Task: set the pressure so that the band gap of CsPbHCO3 (P-6m2) is 1.085 eV, within 0.010 eV. Method: PBEsol. Program: Quantum ESPRESSO. Calculations can be done at 0, 1.5, 3 and 4.5 GPa and at no other setting.

Run 1 is at 1.5 GPa. It gives 0.988 eV. The value is too low. One run does not show the direction. A second run at 4.5 GPa gives 0.814 eV. A linear estimate from the last two runs gives about −0.2 GPa. The run is made at 0 GPa, the nearest setting. Result: 1.082 eV. This is close enough. The search stops.